## Searching crystals that contain nitrogen for a desired mean nearest-neighbour distance

Using MACE-MPA-0 in MACE 0.3.16, we went through 11 crystals that contain nitrogen one candidate at a time, looking for one with a mean nearest-neighbour distance of 1.95 Å, within 0.03 Å. The mean atomic mass of each candidate is already available, as the following table shows.

```
candidate          mean atomic mass (u)
In6Sb5N (P31m)                   109.31
MgHf2IN3 (P4/mmm)                 78.60
La3GaN4 (Pm-3m)                   67.81
TaNb4N5 (P-6m2)                   62.26
AlGa5N6 (P3m1)                    38.30
NbMo3N4 (P-6m2)                   54.60
AlIn4N5 (R3m)                     55.63
Ga2B2SbAsN2 (Pm)                  48.22
Ga3AlN4 (Pm)                      36.52
Hf2Ti2VN5 (Imm2)                  57.37
AlGaIn2N4 (Pm)                    47.80
```

We are guided by earlier results for crystals that contain nitrogen, in which a higher mean atomic mass mostly came with a larger mean nearest-neighbour distance. The first candidate is La3GaN4, with a mean nearest-neighbour distance of 2.58 Å. The value lies above the target, so we move to Ga3AlN4, whose lower mean atomic mass of 36.52 u should help. It gives 1.93 Å. This is within the tolerance of the target value, so this crystal is the one we were looking for, found after two runs.